**Which share of K replaced by Cs gives K2ICl (P4/mmm) the wanted volume per atom**

At which share of K replaced by Cs does the volume per atom of K2ICl (P4/mmm) reach 47.0 Å³, within 0.7 Å³? We answer this with r2SCAN calculations in the unnamed code. Calculations can be done at 0, 25, 50, 75 and 100 % only, which sets the resolution of the answer.

The search begins at 25 %, which gives 42.0 Å³. The first value is too low, and one point gives no direction. The run at 0 % returns 38.7 Å³. The last step went the wrong way, so the next run is at 75 %, on the other side. It gives 49.5 Å³. From the last two runs, a linear estimate gives 58 %. At 50 %, the closest available setting, the result is 47.3 Å³. That meets the target of 47.0 Å³ within the tolerance. The search ends after four runs.